Biaxial strain in the (010) plane as a means to set the mean nearest-neighbour distance of Ge13Sn (Cm)

We determine, with PBE in GPAW, the biaxial strain in the (010) plane at which Ge13Sn (Cm) attains a mean nearest-neighbour distance of 2.4724 Å to within 0.0020 Å. Calculations are available only at -3, -2, -1 and 0 %.

A first calculation at 0 % yields 2.5061 Å. The value is too high. Since stretching a crystal usually moves its atoms apart, the next setting is -1 %, which gives 2.4898 Å.

From a straight line through the last two points, the target lies near -2.1 %. The run at -2 %, closest to it, yields 2.4736 Å. With this result within tolerance, the search for 2.4724 Å ends.